We determine the strain along [0001] under uniaxial stress for which the volume per atom of La2LuYO6 (P3m1) equals 15.143 Å³ within 0.006 Å³, and we do so by running PBE calculations in VASP. For this question, the available settings are -0.5, 0, +0.5 and +1 %, and we cannot compute any values in between.

We begin with a run at 0 %, which gives 15.065 Å³. The current value is too low, and stretching a crystal usually gives it more volume. The next setting is therefore +0.5 %. It returns 15.106 Å³.

The last two runs suggest, by a straight line, that the target lies at about +0.95 %. We therefore run at +1 %, the closest available choice, and get 15.147 Å³. This result, 15.147 Å³ at +1 %, lies close enough to 15.143 Å³, and we stop after three runs.